**Search among films that contain tin for a wanted ionisation energy**

One candidate at a time, the ionisation energy is calculated with PBE in VASP until one of 11 films that contain tin gives 4.8 eV within 0.1 eV. Known mean nearest-neighbour distance per candidate, taken from previous calculations:

```
candidate,crystal structure,film,mean nearest-neighbour distance (Å)
SnSiO4(100),C2,9.9 Å,1.74
Na4SnS4(001),P-42_1c,3.5 Å,2.59
ZnSnN2(11-20),R3m,3.4 Å,1.94
SnSe(001),rock salt,12.0 Å,2.77
ZnSnSb2(110),I-42d,4.5 Å,2.70
SnPb4S5(11-20),R-3m,6.3 Å,2.69
Sn3N4(0001),P6_3/m,6.9 Å,2.02
Li2SnN2(10-11),P-3m1,7.6 Å,2.12
TiSnPb2O6(100),I4/m,8.5 Å,2.06
Sn2TeS(11-20),R-3m,8.5 Å,2.75
MgSnO2(100),P4/nmm,7.8 Å,2.03
```

Earlier results for films that contain tin show that a larger mean nearest-neighbour distance mostly goes with a lower ionisation energy. This guides the choice of the next candidate. First run on Na4SnS4(001): 5.6 eV. Since the value is above the target, Sn2TeS(11-20) follows, with its larger mean nearest-neighbour distance of 2.75 Å. It gives 4.6 eV. The last two results, joined by a straight line, place the target near a mean nearest-neighbour distance of 2.72 Å. Of the remaining candidates, ZnSnSb2(110) (2.70 Å) is closest. Result 4.8 eV. This crystal meets the target within tolerance, found after three runs. End of search.